Dependence of the lattice parameter a of CoRuSi4 (P4/mmm) on pressure

Calculations with MACE-MPA-0 in MACE are used to find the pressure at which CoRuSi4 (P4/mmm) has a lattice parameter a of 3.57 Å, within 0.01 Å. Runs are possible only at the following settings: 0, 4, 8 and 16 GPa.

A first run is made at 0 GPa and gives 3.71 Å. Because pressure usually shortens the lattice parameters, and the value so far is too high, the search was moved to 8 GPa. A value of 3.63 Å was found. A straight-line estimate through the last two points gives about 14.0 GPa. The nearest available setting is 16 GPa, and it yields 3.57 Å. This lies within the tolerance of the target, and the search is stopped here.

All runs are reported below in the sequence in which they were performed.

| pressure (GPa) | a (Å) |
|---|---|
| 0 | 3.71 |
| 8 | 3.63 |
| 16 | 3.57 |